Goal: a density of 1.7 g/cm³ ± 0.3 g/cm³ among 13 crystals of space group P6_3/mmc. Candidates are calculated one by one (PBE, VASP).

Already available for all candidates is the mean atomic mass:

```json
[
  {"candidate": "Te3Se", "mean atomic mass (u)": 115.44},
  {"candidate": "Rb", "mean atomic mass (u)": 85.47},
  {"candidate": "AlP", "mean atomic mass (u)": 28.98},
  {"candidate": "Ca3Nb", "mean atomic mass (u)": 53.29},
  {"candidate": "NaB2", "mean atomic mass (u)": 14.87},
  {"candidate": "BaO", "mean atomic mass (u)": 76.66},
  {"candidate": "AlC", "mean atomic mass (u)": 19.50},
  {"candidate": "Ir4Ru", "mean atomic mass (u)": 173.99},
  {"candidate": "Ca3PtH2", "mean atomic mass (u)": 52.89},
  {"candidate": "EuZnGe", "mean atomic mass (u)": 96.66},
  {"candidate": "HgBr3", "mean atomic mass (u)": 110.08},
  {"candidate": "AlNi4", "mean atomic mass (u)": 52.35},
  {"candidate": "ZrHf2Ge2", "mean atomic mass (u)": 118.69}
]
```

In earlier results for crystals of space group P6_3/mmc, mean atomic masses and densities mostly rise together, a higher mean atomic mass going with a higher density. This guides the choice.

The first run, for AlNi4, gives 7.5 g/cm³. Too high. Next is NaB2, whose mean atomic mass is lower (14.87 u). Result: 2.0 g/cm³. The result meets 1.7 g/cm³ within the tolerance, and this crystal is the one looked for.